# Adjustment of the band gap of ZrPtS4 (P2/c) by variation of pressure

The target is a band gap of 1.39 eV ± 0.03 eV for ZrPtS4 (P2/c). The pressure is varied, and each setting is evaluated with HSE06@PBE in GPAW 26.7.0. The geometries were taken from an earlier relaxation with PBE+D3(BJ). No settings other than 0, 1, 2 and 4 GPa are accessible in the calculations.

The first run, at 0 GPa, gave 1.58 eV. The first run was made at the extreme end of the available settings, and its result was too high. Only settings on one side therefore remain, and 2 GPa was taken next. It gave 1.27 eV.

A straight line through the last two runs reaches the target at about 1.2 GPa. The nearest available setting, 1 GPa, gave 1.41 eV. The required value of 1.39 eV is reproduced within the tolerance. No further settings were tried.

A complete list of the runs, in the order in which they were performed, is given in the table below.

| pressure (GPa) | band gap (eV) |
|---|---|
| 0 | 1.58 |
| 2 | 1.27 |
| 1 | 1.41 |